Among 9 crystals of space group Pm-3m, we look for one with a maximum zone-centre phonon frequency without LO shift within 10.00 cm⁻¹ of 642.47 cm⁻¹. Calculations with LDA in VASP 6.6.1 are run for one candidate at a time. For each candidate the volume per atom is already known from earlier calculations:

```
candidate  volume per atom (Å³)
Na3ClO                   16.876
Al3InN4                   9.419
K3ClO                    25.078
YAg3C                    16.377
Ti3InN4                   9.980
LaSc3C                   19.775
Li3ClO                   10.855
Sc3InN4                  11.291
LaSc3B                   21.343
```

Earlier results for crystals of space group Pm-3m show that those with a larger volume per atom mostly have a lower maximum zone-centre phonon frequency without LO shift. This guides the choice.

We begin with Na3ClO. Its maximum zone-centre phonon frequency without LO shift comes out as 446.41 cm⁻¹. Since the value is too low, we choose Al3InN4, whose volume per atom is smaller, at 9.419 Å³. Its result is 753.25 cm⁻¹. A straight line through the last two results puts the target at a volume per atom of about 12.111 Å³. Among the remaining candidates, Sc3InN4 comes nearest, with 11.291 Å³, and gives 544.67 cm⁻¹. From a straight line through the two latest results, we expect the target near a volume per atom of 10.413 Å³. The nearest remaining candidate is Ti3InN4, with 9.980 Å³, which gives 645.70 cm⁻¹. This crystal meets the target of 642.47 cm⁻¹ within the tolerance, so it is the one we wanted.